# Films that contain cobalt with a prescribed density of states near the Fermi level

The target is a density of states near the Fermi level of 0.75 states/eV per atom, within 0.02 states/eV per atom, among 9 films that contain cobalt. Each candidate is calculated in turn with PBE, using Quantum ESPRESSO 7.5. Earlier calculations give the mean nearest-neighbour distance of each candidate, as listed below.

| candidate | crystal structure | film | mean nearest-neighbour distance (Å) |
|---|---|---|---|
| CoAs(001) | Pnma | 8.8 Å | 2.3244 |
| LaCoSi(100) | P4/nmm | 10.1 Å | 2.4775 |
| CoNi2Cu3(110) | Pmmm | 8.2 Å | 2.4678 |
| CoRuSi2(100) | P2_1 | 9.2 Å | 2.3156 |
| MnCoAs2(100) | Pmn2_1 | 3.4 Å | 2.3649 |
| Co2Pd(110) | I4/mmm | 9.4 Å | 2.4389 |
| CoNiPd(11-20) | P3m1 | 6.6 Å | 2.4302 |
| CoNiIrSi6(100) | I4mm | 3.9 Å | 2.3200 |
| MnGaCo2(110) | Heusler | 6.1 Å | 2.4219 |

Earlier results for films that contain cobalt show that those with a larger mean nearest-neighbour distance mostly have a higher density of states near the Fermi level. This guides the choice among the candidates.

Starting with CoNi2Cu3(110) gives 0.93 states/eV per atom.

Too high a value calls for a smaller mean nearest-neighbour distance. The candidate MnGaCo2(110), with 2.4219 Å, is calculated next and gives 0.98 states/eV per atom.

The rule of thumb fails for MnGaCo2(110), whose result moved away from the target. The search continues with this in mind, as mean nearest-neighbour distance is not all that matters. Since the result exceeds the target, MnCoAs2(100) follows, its mean nearest-neighbour distance being smaller at 2.3649 Å. The result is 0.75 states/eV per atom.

With 0.75 states/eV per atom, MnCoAs2(100) meets the target of 0.75 states/eV per atom. The search took three runs.